## Which value of the pressure gives AlGa3Sb4 (P3m1) the required lattice parameter a

We want the pressure that brings the lattice parameter a of AlGa3Sb4 (P3m1) to 4.23 Å, with a tolerance of 0.01 Å. To find it, we run calculations with PBE in GPAW 26.7.0 at several settings. Only the settings 0, 2, 4 and 6 GPa are open to us, so we work with these.

At 0 GPa, the first calculation gives 4.38 Å. The value so far is too high. Since pressure usually shortens the lattice parameters, the next setting should be 4 GPa. It gives 4.28 Å. From the last two results, a straight line suggests about 6.0 GPa. So we try 6 GPa, the nearest available setting. The result is 4.23 Å. That meets the target: at 6 GPa, the value is 4.23 Å, which is close enough to 4.23 Å. The search took three runs.